The question here is at which biaxial strain in the (001) plane the strain normal to the plane of MnZn (CsCl type) reaches 1.5 %, within 0.3 %, and calculations with RPBE in SIESTA are used to answer it. The search is confined to the settings -1.6, -0.8, +0.8 and +1.6 %, since these are the only ones at which a run can be made.

We begin at +1.6 %, where the calculation gives -2.6 %. It is known that a crystal that is stretched in a plane usually gets thinner across it. With the current value too low, this fixes the side on which the search must continue, and the run with -0.8 % returned 1.6 %.

With this value inside the tolerance, the search comes to an end. The setting that gives exactly 1.5 % lies, by interpolation between the runs, at about -0.743 %.